Locating the biaxial strain in the (10-10) plane at which Al3Sb2As (P3m1) attains a prescribed band gap

Calculations with PBE0@PBE in GPAW are used to determine the biaxial strain in the (10-10) plane at which Al3Sb2As (P3m1) attains a band gap of 1.64 eV, to within 0.01 eV. All structures had first been relaxed with PBEsol, and the present calculations were carried out on these relaxed structures. Only the settings -3, -2, -1 and 0 % are open to calculation, which means that the value in question has to be located within this fixed set.

A first calculation at -1 % yields 1.70 eV. The result exceeds the target. With only one run it is not yet known which way the setting should change, so a second run follows at -3 %, and it yields 1.55 eV. The last two runs, joined by a straight line, suggest that the target is reached at about -1.8 %. We therefore take -2 %, the nearest setting, and obtain 1.64 eV. This meets the target 1.64 eV within the tolerance, which concludes the search after three runs.